Which of the crystals that contain aluminium comes closest to a target minimum optical phonon frequency

The question is which of 16 crystals that contain aluminium has a minimum optical phonon frequency of 54 cm⁻¹, within 9 cm⁻¹. The minimum optical phonon frequency is calculated with PET-OMAD-S in UPET 0.3.1, one candidate at a time. For each candidate, the bulk modulus is available from earlier calculations:

```
candidate,bulk modulus (GPa)
Al3Pt2 (P-3m1),152
TiAl2 (Cmcm),98
ScAlGa2N4 (Cmmm),218
Al6Cu2Ir (P2/m),111
ScAl2Ga3N6 (Cm),176
TiAlN2 (P-4m2),195
Al4Ga3As2P5 (R3m),77
AlNiCu (P3m1),143
Al5SbAs4 (R3m),62
TiAlN2 (P4/mmm),226
CaAl2C2 (P-3m1),125
AlAg (NiAs type),112
Al7SbAs6 (R3m),64
Al8AsP7 (Cm),72
AlGa2In3Sb6 (C222),43
La2AlSi (Amm2),59
```

To pick the next candidate, it helps that earlier results for crystals that contain aluminium show the minimum optical phonon frequency mostly rising with the bulk modulus: a higher bulk modulus tends to mean a higher minimum optical phonon frequency. First up is Al5SbAs4, which gives 42 cm⁻¹. With the last result too low, Al8AsP7 follows (bulk modulus 72 GPa, which is higher), and it gives 62 cm⁻¹. It falls within the tolerance, so the crystal has been found.